**Screening of crystals of three elements for a target band gap**

Calculations with HSE06 in VASP are made, candidate by candidate, to find which of 12 crystals of three elements reaches a band gap of 2.89 eV within 0.30 eV. All structures had previously been relaxed using PBE. Values of mean atomic mass, already known, are tabulated for the candidates below.

| candidate | structure | mean atomic mass (u) |
|---|---|---|
| Sc2Si2O7 | C2/m | 23.5 |
| SiGe5Sb8 | Pm | 97.5 |
| GaIn3Bi4 | P-43m | 156.3 |
| InH2F | P4/mmm | 34.0 |
| ScGaN2 | Pmmn | 35.7 |
| Zr3TiO8 | Amm2 | 37.5 |
| La3LuO6 | Pm | 68.8 |
| NaMgF3 | cubic perovskite | 20.9 |
| Cs2ReCl6 | Fm-3m | 73.9 |
| Ga2BiAs | P-4m2 | 105.8 |
| Ga4BiSb3 | P-43m | 106.6 |
| AlIn3P4 | P-43m | 61.9 |

For crystals of three elements, earlier results indicate that the band gap is mostly smaller where the mean atomic mass is higher. Candidates are chosen accordingly.

The first candidate is La3LuO6, with a calculated band gap of 5.28 eV. A higher mean atomic mass is sought because the last value is too high. The candidate Ga2BiAs (105.8 u) is taken and gives 0.00 eV. A straight-line estimate through the last two results gives a mean atomic mass of about 85.5 u. The nearest remaining candidate, Cs2ReCl6 at 73.9 u, yields 3.04 eV. This is the crystal that was looked for. The search is concluded after three runs.